The question addressed here is which strain along [110] under uniaxial stress gives RbBr (CsCl type) a volume per atom of 34.133 Å³, to within 0.020 Å³. Runs are carried out with PBEsol in GPAW. Calculations can be run only at the following settings: 0, +0.75, +1.5 and +2.25 %.

Run one is made at 0 % and gives 33.767 Å³. It is known that stretching a crystal usually gives it more volume. With the present value too low, the search therefore moves to +1.5 %, which returns 33.998 Å³. Fitting a straight line to the last two results puts the target at roughly +2.38 %. The closest setting that can be used is +2.25 %, and it gives 34.123 Å³. That lies within tolerance of the target of 34.133 Å³, and the search stops after three runs.

The following table sets out all of the runs above, in the order in which they were performed.

```
strain (%),volume per atom (Å³)
0,33.767
1.5,33.998
2.25,34.123
```